Searching among crystals of space group P6_3mc for a crystal with a target volume per atom

The task is to find, among 11 crystals of space group P6_3mc, one with a volume per atom of 13.365 Å³ ± 0.600 Å³. Candidates are calculated one after another with PET-OMat-S in UPET. The following table lists the candidates with their mean atomic mass, which is known beforehand.

| candidate | mean atomic mass (u) |
|---|---|
| NbCrAlC | 46 |
| GeSn3C2 | 75 |
| Zn2CdS3 | 57 |
| NaGeN | 37 |
| TiTaAlC | 67 |
| MgHgSe2 | 96 |
| CdCu2O3 | 48 |
| MgZnSe2 | 62 |
| KHgAs | 105 |
| HfCuSn | 120 |
| MgCdSe2 | 74 |

The choice of candidates is guided by a trend seen in earlier results for crystals of space group P6_3mc: where the mean atomic mass is higher, the volume per atom is mostly larger as well.

We start with KHgAs. Its volume per atom comes out as 34.624 Å³. Because the last result exceeds the target, NbCrAlC is taken next for its lower mean atomic mass of 46 u. Its result is 13.102 Å³. This value satisfies the tolerance, and the search among the crystals stops with this one.